We want the biaxial strain in the (0001) plane at which GaInSe2 (P-3m1) has a density of 5.198 g/cm³. A tolerance of 0.020 g/cm³ is allowed. The runs use PBE+D3(BJ) in GPAW. Only -2.4, -1.2, 0, +1.2 and +2.4 % can be used as settings.

We start at +2.4 %. The result is 5.132 g/cm³.
We try +1.2 % next, because the value is too low and stretching a crystal usually lowers its density. The run gives 5.209 g/cm³.
This meets the target of 5.198 g/cm³. The search took two runs.